## Dependence of the mean nearest-neighbour distance of CaFe2O4 (Cmcm) on strain along [001] under uniaxial stress

The aim is to find the strain along [001] under uniaxial stress at which the mean nearest-neighbour distance of CaFe2O4 (Cmcm) reaches 1.981 Å, within 0.002 Å. Calculations with PBEsol in GPAW 26.7.0 are used to answer this. Because the runs were restricted to -2, -1, 0, +1 and +2 %, intermediate settings are not considered here.

A first calculation is made at -2 % and gives 1.968 Å.

As the result is too low and stretching a crystal usually moves its atoms apart, the search moves to -1 %. That run gives 1.976 Å.

According to a linear estimate from the last two runs, the target lies at about -0.4 %. A run at the nearest available setting, 0 %, gives 1.985 Å.

The target 1.981 Å falls between the results for -1 % and 0 %, which are adjacent settings. Both miss the tolerance. Closest: 0 %, at 1.985 Å. A straight line between the two results crosses the target near -0.4 %.